Target: band gap of Al2GaInO6 (Cm) at 4.256 eV ± 0.030 eV. Variable: biaxial strain in the (010) plane. Method HSE06@PBE, program GPAW 26.7.0. Geometry from a prior relaxation with PBEsol. Runs are available only at -3, -1.5, 0, +1.5 and +3 %.

Start at 0 %. Result: 4.391 eV. High by more than the tolerance. Second point at −1.5 %: 4.524 eV.

From a linear fit to the last two runs, target near +1.5 %. Closest setting +1.5 % gives 4.235 eV. The result is close enough to 4.256 eV. Search ends.